The aim was to find, among 13 crystals of four elements, a crystal whose mean nearest-neighbour distance equals 2.7215 Å to within 0.0400 Å. Each candidate was calculated in turn using MACE-MPA-0 in MACE.

The mean atomic mass of every candidate is known in advance and is given in the following table.

| candidate | structure | mean atomic mass (u) |
|---|---|---|
| Sc2GeSnO7 | Cm | 36 |
| Hf4Al6CuAu | C2/m | 95 |
| Hf2TiSnO8 | Cm | 54 |
| LaZnNiSi | Cmmm | 73 |
| ScGa2BN4 | Pm | 31 |
| RbPb2AsBr2 | P-6m2 | 122 |
| InAgTeSe | I2_12_12_1 | 107 |
| NbSi3Ge2C2 | P3m1 | 43 |
| Ti2TaNbO8 | Pnc2 | 41 |
| Sr2InSbN4 | C2/m | 58 |
| Pr2MgSnO6 | P4/mmm | 52 |
| LaNdZr2O7 | Imma | 53 |
| ZnSi2SnO7 | C2 | 32 |

For crystals of four elements, previous calculations indicate that those with a higher mean atomic mass mostly also have a larger mean nearest-neighbour distance, and the next candidate was chosen on this basis.

The first candidate, ScGa2BN4, gave a mean nearest-neighbour distance of 1.7727 Å.

The result lies below the target. The next candidate, Hf4Al6CuAu, has a higher mean atomic mass (95 u) and gave 2.7210 Å.

As the value lies within the tolerance, this is the crystal sought, found after two runs.